We are looking among 16 crystals of space group I4_1md for one with a volume per atom of 15.8 Å³, to within 0.5 Å³. Each candidate is calculated separately with PBE in VASP.

For every candidate we already know the mean atomic mass. It is listed below.

| candidate | mean atomic mass (u) |
|---|---|
| LuTaO4 | 70 |
| CaNiSb | 74 |
| B2TeS2 | 43 |
| TaSi | 105 |
| NdAlGe | 81 |
| ScTaO4 | 48 |
| TiNbO4 | 34 |
| VSnO4 | 39 |
| Dy3CrPt2Sb3 | 144 |
| HfSnO4 | 60 |
| SiGeO4 | 27 |
| Ho3Co3As2P | 95 |
| SmAlGe | 83 |
| CaMgHN | 20 |
| As2TeS2 | 68 |
| NbP | 62 |

To pick candidates we lean on earlier results for crystals of space group I4_1md: those with a higher mean atomic mass mostly have a larger volume per atom. First up is CaMgHN, with a result of 13.6 Å³. That is too low, so next we take a crystal with a higher mean atomic mass: TiNbO4, whose mean atomic mass is 34 u. It gives 11.4 Å³. With TiNbO4 we went further from the target instead of closer. The mean atomic mass clearly does not decide everything, but we continue. Since we fell short, we look for a higher mean atomic mass. HfSnO4, at 60 u, gives 12.7 Å³. Too low. The next candidate is NdAlGe, with a higher mean atomic mass of 81 u, and it gives 22.9 Å³. A straight line through the last two results puts the target at a mean atomic mass of about 66 u. Of the candidates left, As2TeS2 comes nearest (68 u), and it gives 30.3 Å³. The result for As2TeS2 moved away from the target, against the rule of thumb, so the mean atomic mass is not all that counts. We carry on with the search. To bring the value down we choose a lower mean atomic mass: NbP has 62 u and gives 16.0 Å³. That is close enough to 15.8 Å³, and this crystal is the one we were after.